Our goal is a volume per atom of 17.295 Å³ for Ti3NiCu2S8 (R-3m), within 0.030 Å³, and the setting we can change is the biaxial strain in the (0001) plane. We find it by running PBE calculations in VASP. The settings available to us are limited to -1.6, -0.8, 0, +0.8 and +1.6 %, so the search has to stay within these values.

Our first calculation is at 0 %, and the result is 17.641 Å³. At this point the result is too high. Here a basic fact helps us: stretching a crystal usually gives it more volume. Following it, we choose -0.8 % for the next run and obtain 17.477 Å³.

A straight line through the last two runs reaches the target at about -1.69 %. The nearest setting available is -1.6 %, and it gives 17.312 Å³. Because this is within the tolerance, the search is finished after three runs.